The aim is to find, among 12 crystals that contain strontium, one with a formation energy of -0.628 eV/atom within 0.100 eV/atom. Candidates are calculated one after the other with PBEsol in VASP.

Values of the volume per atom for all candidates were available from earlier calculations and are collected below.

```
candidate           volume per atom (Å³)
SrCuPt (Imma)                       18.6
BaSrBi2O6 (Cm)                      16.0
Ba2Sr3CdO6 (Pmm2)                   17.4
SrCaVO4 (I4mm)                      12.3
SrAlGa (P-6m2)                      26.0
Sr3P2O8 (R-3m)                      12.7
BaSrBi5Sb (P4/mmm)                  31.4
Sr2CaHg3 (P-3m1)                    28.8
Sr2ClF3 (Pn-3m)                     19.5
SrNi2Ge2 (I4/mmm)                   17.3
SrTi2PbO6 (Fm-3m)                   11.9
SrY (Cmmm)                          38.1
```

For crystals that contain strontium, earlier results indicate that the formation energy is mostly higher where the volume per atom is larger. The choice of candidates follows this.

The first candidate is Sr2ClF3, with a formation energy of -3.416 eV/atom. The value is too low, so we turn to SrY, whose volume per atom is larger at 38.1 Å³. Its result is 0.253 eV/atom. A linear estimate from the last two results places the target near a volume per atom of 33.6 Å³. The closest remaining candidate is BaSrBi5Sb, at 31.4 Å³, with -0.496 eV/atom. Joining the last two results by a straight line gives about 30.2 Å³ as the volume per atom for the target. Sr2CaHg3, with 28.8 Å³, is nearest among those left and gives -0.587 eV/atom. This crystal meets the target of -0.628 eV/atom within the tolerance, and the search stops.